The aim is to find the strain along [010] under uniaxial stress at which Ru2SiGe (P2_1) has a transverse strain of 0.593 %, to within 0.050 %. Calculations were carried out with PBE in the unnamed code. Runs can be carried out at -1.5, -0.75, +0.75 and +1.5 % and at no other settings.

The value obtained at +0.75 %, the starting point, is −0.270 %. The result up to this point is too low. Given that a crystal that is stretched in one direction usually shrinks across it, the setting −1.5 % is taken next, and it gives 0.562 %. As this lies within the tolerance around the target value, 0.593 %, the search stops here after two runs.